This search determines the share of Mo replaced by W that gives Mo (bcc) a mean nearest-neighbour distance of 2.7497 Å within 0.0009 Å. Each run is a PBE calculation in SIESTA 5.4.2. Only the following settings can be computed: 0, 25, 50, 75 and 100 %.

The search begins at 75 %, which gives 2.7548 Å. A second run at 50 % is needed to establish the direction, since the first value is too high. It gives 2.7500 Å. With 2.7500 Å at 50 %, the target is reached. In total, two runs were needed.